Selecting by density among crystals of space group I4/mmm that contain sulfur

Among 13 crystals of space group I4/mmm that contain sulfur, I wanted to find one with a density of 7.89 g/cm³, allowing 0.10 g/cm³. Rather than calculating all of them, I computed the density with PBEsol in the unnamed plane-wave code for one candidate after another. To guide the search, I use the mean atomic mass, which is known for all candidates and given below.

| candidate | mean atomic mass (u) |
|---|---|
| Cu2PbS2 | 79.7 |
| Pb8Te4Se3S | 152.3 |
| RbS2 | 49.9 |
| BaCu2S2 | 65.7 |
| Hf2Pb3S7 | 100.2 |
| In3Te2S | 105.3 |
| Pb3Te2S | 151.5 |
| Zr2Pb3S7 | 85.7 |
| Ba2Ti2S5O | 54.7 |
| Pb8Te4SeS3 | 146.4 |
| Ti2Pb3S7 | 78.5 |
| Sn3SeS2 | 83.2 |
| Pb3SeS2 | 127.4 |

For crystals of space group I4/mmm that contain sulfur, previous results indicate that the density is mostly higher when the mean atomic mass is higher. This tells me which candidate to take next.

1. For Sn3SeS2, the first candidate, I obtain 5.63 g/cm³.
2. Since the value falls short of the target, the next candidate should have a higher mean atomic mass. I chose Pb8Te4SeS3 (146.4 u) and obtained 8.07 g/cm³.
3. The result is above the target. Moving to a lower mean atomic mass, I took Pb3SeS2, at 127.4 u, which gives 7.95 g/cm³.

With this, I have found the crystal sought. The search took three runs.